### Adjustment of share of Ga replaced by Al for a prescribed lattice parameter c of GaInSeS (P3m1)

At which share of Ga replaced by Al does the lattice parameter c of GaInSeS (P3m1) reach 16.1666 Å, within 0.0050 Å? This is determined by calculations with PBE+D3(BJ) in the unnamed plane-wave code. No settings other than 0, 33.3, 66.7, 83.3 and 100 % were considered in the calculations.

The first run, at 33.3 %, gives 16.0912 Å.

This is too low, and the direction cannot be told from one run, so a second run is made at 0 %, giving 16.0443 Å.

The target is estimated at about 87 % by a straight line through the two latest runs. The nearest setting that can be used is 83.3 %, and it gives 16.1537 Å.

The last two runs, joined by a straight line, place the target at about 93 %. At 100 %, the nearest setting available, 16.1662 Å is obtained.

The deviation from the target is within the tolerance. The search was therefore closed.

A complete record of the runs, arranged in the order in which they were made, is given in the table below.

<table>
<tr><th>share replaced (%)</th><th>c (Å)</th></tr>
<tr><td>33.3</td><td>16.0912</td></tr>
<tr><td>0</td><td>16.0443</td></tr>
<tr><td>83.3</td><td>16.1537</td></tr>
<tr><td>100</td><td>16.1662</td></tr>
</table>